Choosing the biaxial strain in the (0001) plane that gives Ti2PBr (P-6m2) a target density of states near the Fermi level

Here is a search problem. For Ti2PBr (P-6m2), at which biaxial strain in the (0001) plane does the density of states near the Fermi level come to 0.55 states/eV per atom within 0.01 states/eV per atom? The runs use PBE in VASP 6.6.1. Only the settings -1, 0, +1 and +2 % are open to us, so we work with these.

The first run, at 0 %, gives 0.62 states/eV per atom. The value is above the target, but a single run does not show the direction. A second run at +1 % gives 0.71 states/eV per atom. Drawing a straight line through the last two points, we expect the target near −0.8 %. We run the closest setting, −1 %, and get 0.56 states/eV per atom. This meets the target of 0.55 states/eV per atom within the tolerance, which took three runs in all.